We want to know at what volume per atom the pressure of Mg (diamond) comes to 0.7 GPa, give or take 0.1 GPa. To find out, we run BLYP in VASP. The settings we are able to run are 39.959, 41.775, 43.591, 45.408 and 47.222 Å³, and no others.

The first setting is 39.959 Å³, which gives 1.2 GPa. The result so far is too high. Since a smaller volume means a higher pressure, the next run uses 41.775 Å³, which gives 0.7 GPa. This value is close enough to the target, and we stop after two runs.